**Density of NbB2 (P6/mmm) as a function of biaxial strain in the (11-20) plane, and where it meets the target**

The task was to find, by calculation with CHGNet 0.3.0 in the chgnet package, the biaxial strain in the (11-20) plane at which NbB2 (P6/mmm) has a density of 6.741 g/cm³ within 0.006 g/cm³. I should say that runs are possible at -1, 0, +1 and +2 % and at nothing in between.

The first run, at +2 %, gave 6.668 g/cm³.
The value so far is too low. Since stretching a crystal usually lowers its density, the next setting belongs on the side that corrects this, so I tried +1 %, which gives 6.701 g/cm³.
The linear estimate from the two latest runs is about -0.2 %. At 0 %, the nearest setting available, the result was 6.728 g/cm³.
That is an improvement, but not yet enough, so the next setting was -1 %, further in the same direction. It gave 6.760 g/cm³.
The closest result comes from 0 %, at 6.728 g/cm³, and it still lies outside the tolerance. The target of 6.741 g/cm³ sits between the results for -1 % and 0 %, two neighbouring settings, and a straight line between those results would reach it at about -0.4 %.